Sought: the share of Sb replaced by As at which GaInSb2 (R3m) has a mean nearest-neighbour distance of 2.509 Å, within 0.010 Å. Calculated with PET-MAD-S 1.6 in UPET 0.3.1. Runs are possible only at the following settings: 0, 12.5, 50, 75 and 100 %.

The search starts at 50 %, with a result of 2.592 Å. Too high, with no direction known from one run. A second run at 0 % yields 2.714 Å.

A straight line through the last two runs reaches the target at about 84 %. The nearest available setting, 75 %, gives 2.549 Å. By a straight line through the last two runs, the target lies near 93 %. At 100 %, the nearest available setting, the result is 2.515 Å. This is within the tolerance. The search is complete after four runs.